**Search over biaxial strain in the (001) plane for a target minimum direct gap of AuI (P4_2/ncm)**

The target was a minimum direct gap of 1.860 eV, within 0.010 eV, for AuI (P4_2/ncm), to be reached by choosing the biaxial strain in the (001) plane. The calculations were done with PBEsol+D3(BJ) in GPAW. All crystal structures came from an earlier relaxation with PBE+D3(BJ). The settings open to the runs were limited to 0, +1.5, +3 and +4.5 %.

The search began at 0 %, which gave 1.562 eV.

Because the first run had already used an extreme setting and its value was too low, the search could only move in one direction. The next run used +3 %, which gave 1.768 eV.

From the last two runs, a linear estimate placed the target near +4.3 %. The closest setting that could be used was +4.5 %, where the value was 1.858 eV.

This met the target within the tolerance. In all, three runs were made.